At which thickness of a film with (11-20) faces the density of states near the Fermi level of CoPt (WC type) comes to 1.293 states/eV per atom, within 0.009 states/eV per atom, is settled here by calculations with PBEsol in VASP 6.6.1. Within this work, runs are possible at 5.4, 6.7, 8 and 9.4 Å and at no other settings.

Starting at 8 Å, the calculation gives 1.361 states/eV per atom.
This is too high, and a single run does not show which way to go, so a second run is made at 9.4 Å. It gives 1.297 states/eV per atom.
This is within the tolerance, so the search ends here.